# Finding the biaxial strain in the (0001) plane that gives GaBP2 (P3m1) a chosen minimum direct gap

For GaBP2 (P3m1), the task is to locate the biaxial strain in the (0001) plane that gives a minimum direct gap of 1.21 eV, with a tolerance of 0.01 eV. The runs are done with MS2 in GPAW. We cannot choose the setting freely, because runs are possible only at 0, +1, +2 and +3 %.

The first run, at 0 %, gives 1.50 eV. Since the first run, made at the end of the range, gave a value that was too high, every setting that could lower it lies on the same side. We take +2 % next and find 1.31 eV. The linear estimate from the last two runs is about +3.1 %. The nearest available setting is +3 %, and there the value is 1.21 eV. Since this lies within the tolerance, no further runs are needed. In total the search took three runs.